Matching a target elastic constant C13 within crystals that contain indium

Using MACE-MPA-0 in MACE 0.3.16, the elastic constant C13 was computed candidate by candidate to find, among 9 crystals that contain indium, one at 50.7 GPa within 3.0 GPa.

Values of the mean nearest-neighbour distance from earlier calculations were available for all candidates and are given below.

| candidate | structure | mean nearest-neighbour distance (Å) |
|---|---|---|
| InAuO | P4/mmm | 2.38 |
| Sc2Ga5InN8 | P-42m | 2.01 |
| Al2GaIn4Sb7 | R3m | 2.76 |
| Mn3In2Ru3C2 | P-4m2 | 2.19 |
| Sc2InP3 | P-6m2 | 2.68 |
| Sc2AlInSe6 | R3 | 2.61 |
| GaInFe2O6 | P-3m1 | 2.02 |
| CaIn2SbP | P6_3mc | 2.82 |
| La3In4I | I4/mcm | 3.10 |

Candidates were chosen according to earlier findings for crystals that contain indium, in which a larger mean nearest-neighbour distance mostly accompanied a lower elastic constant C13.

First, 31.9 GPa was obtained for La3In4I. Since the value fell short of the target, the next candidate was chosen with a smaller mean nearest-neighbour distance. The calculation for CaIn2SbP (2.82 Å) yielded 33.1 GPa. The value lay below the target, and the search moved to a smaller mean nearest-neighbour distance. The candidate Sc2AlInSe6, with a mean nearest-neighbour distance of 2.61 Å, gave 42.5 GPa. The last two results, joined by a straight line, pointed to a mean nearest-neighbour distance of about 2.43 Å. Among those left, InAuO was closest at 2.38 Å, and it gave 84.1 GPa. The search terminated after four runs without identifying the wanted crystal. Its mean nearest-neighbour distance was constrained by the results and the guiding rule to lie between 2.38 Å and 2.61 Å, yet the untried candidates all lay outside this range. The result closest to it was 42.5 GPa, obtained for Sc2AlInSe6.